We look for the pressure that gives Zn4TeSe3 (P-43m) a density of 5.477 g/cm³, within 0.030 g/cm³, using Stillinger-Weber calculations in LAMMPS. The available runs cover 0, 2, 4 and 8 GPa and nothing in between.

The first run, at 0 GPa, gives 5.345 g/cm³.
It is known that pressure raises the density. With the current value too low, the search moves to 2 GPa and obtains 5.492 g/cm³.
With the target reached within the tolerance, no further runs are needed. In total the search took two runs.